# Finding the biaxial strain in the (10-10) plane that gives CuAg7O4 (R-3m) a target in-plane stress

Using PBE in VASP 6.6.1, we looked for the biaxial strain in the (10-10) plane at which the in-plane stress of CuAg7O4 (R-3m) equals 0.141 GPa to within 0.030 GPa. The calculations can only be carried out at -2, -1, +1 and +2 %, so the answer has to come from among these settings.

Starting from −1 %, the result is −0.128 GPa. Our current value is too low. Physics points the way here: more stretching needs more tensile stress. Following that, we moved to +1 % and obtained 0.131 GPa. This lies within the tolerance of the target, so the search ends here, after two runs.